## Matching a required density within crystals of space group Pm-3m

For 9 crystals of space group Pm-3m, the density is computed one by one with PBE using VASP 6.6.1, until a value of 13.30 g/cm³ within 0.40 g/cm³ is found.

Each candidate is listed with its mean atomic mass, which is known beforehand.

```
candidate,mean atomic mass (u)
Cr3RhB,54
CaH4,9
TiNi3C,47
Ga2O3,37
Li3FeSb,40
TaAu3P,161
Si3As2,47
Ir4Mo,173
Zr4Cl,80
```

Among crystals of space group Pm-3m, those with a higher mean atomic mass have mostly been found to have a higher density as well. The choice is guided accordingly.

1. The first candidate is TiNi3C, and its density comes out as 7.05 g/cm³.
2. The value falls short of the target. Next, TaAu3P is chosen for its higher mean atomic mass (161 u), and 13.47 g/cm³ is obtained.

This crystal is accordingly taken as the one that was looked for, and no further crystals are examined.